The aim is to find the share of Ba replaced by Ca that brings the lattice parameter c of Ba6NaLiN2 (P-6m2) to 6.365 Å, to within 0.030 Å. Each run is a calculation with PET-OMAD-S in UPET 0.3.1. Calculations are available only at 0, 16.7, 66.7, 83.3 and 100 %.

A first run at 0 % yields 6.830 Å. At the first setting, which lies at the edge of the range, the value was too high. The search continues on the only side left, with 16.7 %, and the result is 6.706 Å. On a straight line through the last two runs, the target falls at roughly 63 %. The next run is therefore at 66.7 %, which gives 6.373 Å. Since the value is now within the tolerance, no further runs are needed. The search took three runs in all.